Let us find the biaxial strain in the (0001) plane at which YGaN2 (P3m1) reaches a band gap of 1.008 eV, to within 0.006 eV. We try settings one at a time, calculating each with VASP 6.6.1 at the PBEsol level. Only the settings -3, -2, -1 and 0 % are open to us, so we work with these.

We start at 0 %. The result is 0.925 eV.

We began at one end of the range and got a value below the target. The search can only continue in one direction now. Trying −2 % gives 1.010 eV.

We are within the tolerance now, and the search stops.

To hit 1.008 eV exactly, interpolation between the runs suggests a setting of about −1.95 %.